We are looking for a crystal with a Fermi velocity of 4.28 ×10⁵ m/s, within 0.20 ×10⁵ m/s, among 13 crystals that contain nitrogen. The Fermi velocity of each candidate is calculated with AM05 in Quantum ESPRESSO, one by one. Before these calculations, the structures had been relaxed with PBEsol. To guide the search, the mean atomic mass of each candidate is listed below:

| candidate | structure | mean atomic mass (u) |
|---|---|---|
| WN | NiAs type | 99 |
| HfMoN2 | P-6m2 | 76 |
| TaWN2 | P-6m2 | 98 |
| HfTiCN | P4/mmm | 63 |
| TiVCN | P4/mmm | 31 |
| TiMoN2 | P-3m1 | 43 |
| NbN | NiAs type | 53 |
| GaInSbN | Pmm2 | 80 |
| ZrN | NiAs type | 53 |
| Hf2CN | P4/mmm | 96 |
| CrN | NiAs type | 33 |
| TiRuCN | P3m1 | 44 |
| TiVCN | P3m1 | 31 |

Previous results give us a rule of thumb for crystals that contain nitrogen. When their mean atomic mass is higher, their Fermi velocity is mostly higher too, and this guides the choice. WN goes first, and its Fermi velocity comes out at 8.05 ×10⁵ m/s. The value lies above the target. A crystal with a lower mean atomic mass should help, so NbN (53 u) is next, giving 4.32 ×10⁵ m/s. So this is the crystal we set out to find, and it took two runs to get there.